We searched for the biaxial strain in the (0001) plane that brings the band gap of NaRhO2 (R-3m) to 1.959 eV within 0.010 eV, calculating each setting with MS2 in GPAW 26.7.0. Before the calculations, the structures were relaxed with a different method, PBEsol. The available runs are restricted to -4.5, -3, -1.5 and 0 %, and intermediate settings were not computed.

A first calculation at -3 % yields 2.118 eV. The value is above the target, but a single run gives no direction, so we tried -4.5 % next and obtained 2.165 eV. That step went the wrong way, so we moved to -1.5 %, on the other side, which gives 2.041 eV. The last two runs, joined by a straight line, suggest roughly +0.5 %, and the nearest setting we could use, 0 %, yields 1.962 eV. The target, 1.959 eV, is thus reached within the tolerance after four runs, and the search ends.